### A crystal with the wanted maximum gap near the Fermi level among zinc-doped crystals

Goal: find which of 10 zinc-doped crystals has a maximum gap near the Fermi level of 5.58 eV, within 0.20 eV. We calculate the maximum gap near the Fermi level one candidate at a time with PBEsol in the unnamed code. Earlier calculations give the change in volume per atom for each candidate, listed in the table below.

```
candidate   crystal structure                      defect  change in volume (%)
NaLi4F5                I4/mmm  Zn-doped, cell of 50 atoms                   4.0
Tl2BiSbTe4                P-1  Zn-doped, cell of 32 atoms                  -0.4
LiSiBO4                   I-4  Zn-doped, cell of 35 atoms                   5.7
GaAlP2                  I-42d  Zn-doped, cell of 32 atoms                  -0.4
CdSe                 wurtzite  Zn-doped, cell of 36 atoms                  -1.3
In2Si2O7                Fd-3m  Zn-doped, cell of 44 atoms                  -0.8
Al5As2P3                I-4m2  Zn-doped, cell of 50 atoms                  -0.1
Al5Ga3AsP7                R3m  Zn-doped, cell of 48 atoms                  -0.2
Cd2TeSe                  P3m1  Zn-doped, cell of 32 atoms                  -1.3
In2Se3                   P6_1  Zn-doped, cell of 30 atoms                  -3.6
```

Among zinc-doped crystals, a larger change in volume per atom mostly goes with a larger maximum gap near the Fermi level, according to earlier results. The search uses this to pick candidates. The calculation for Zn-doped Al5As2P3, our first pick, gives 1.21 eV. Too low. We pick Zn-doped LiSiBO4 with a larger change in volume per atom of 5.7 % and obtain 5.47 eV. This is the crystal we want, and the search ends.